Using GPAW 26.7.0 and HSE06@PBE, the band gap of 14 crystals that contain tellurium is calculated one candidate at a time until a value of 2.434 eV within 0.050 eV is found. The crystal structures had been relaxed beforehand with PBEsol. The mean atomic mass is already known for each candidate and is listed below.

| candidate | structure | mean atomic mass (u) |
|---|---|---|
| Mg6TeSeS4 | P3m1 | 40 |
| Li3NbTe3S | R3m | 66 |
| CaAgTeF | P4/nmm | 74 |
| ZnCd3Te4 | P-4m2 | 114 |
| NaGaTe2 | I4/mcm | 87 |
| BaAl2Te4 | I422 | 100 |
| NaInTeS | I2_12_12_1 | 74 |
| BaSnTe2 | R-3m | 128 |
| GaInCdTe4 | I-4 | 115 |
| Mg2TeSe | Cm | 64 |
| In2Te5 | I4/m | 124 |
| Ba2CdHgTe4 | Pmn2_1 | 137 |
| WTeO6 | P4/mbm | 51 |
| Sn2TeO5 | C2/c | 56 |

Earlier results for crystals that contain tellurium show that those with a higher mean atomic mass mostly have a smaller band gap. For crystals that contain tellurium, this is used to guide the choice.

1. For BaAl2Te4, the first candidate, a band gap of 2.023 eV is obtained.
2. With the result too low, CaAgTeF is calculated next, as its mean atomic mass of 74 u is lower. The value obtained is 2.304 eV.
3. The last two results, joined by a straight line, point to a mean atomic mass of about 62 u. The candidate Mg2TeSe, with 64 u, lies closest and gives 2.865 eV.
4. As the last value lies above the target, Li3NbTe3S, with a higher mean atomic mass of 66 u, follows. It yields 2.414 eV.

This is the crystal that was looked for. The search is concluded after four runs.